Finding the uniaxial strain along z that gives PbO2 (rutile) a chosen pressure

The task is to find the uniaxial strain along z at which PbO2 (rutile) has a pressure of 0.8 GPa, to within 0.2 GPa. The calculations use PBE in the unnamed plane-wave code. Only the following settings are available for runs: -3, -2.4, -1.8, -1.2 and -0.6 %.

At -3 %, the starting point, the result is 4.8 GPa. Because stretching a crystal lowers the pressure in it, a result that is too high points toward -2.4 %. Running at -2.4 %, we obtain 3.8 GPa. Drawing a straight line through the last two results, we expect the target near -0.60 %. We run at -0.6 %, the closest setting available, and obtain 0.9 GPa. Since this is within the tolerance, the search is finished after three runs.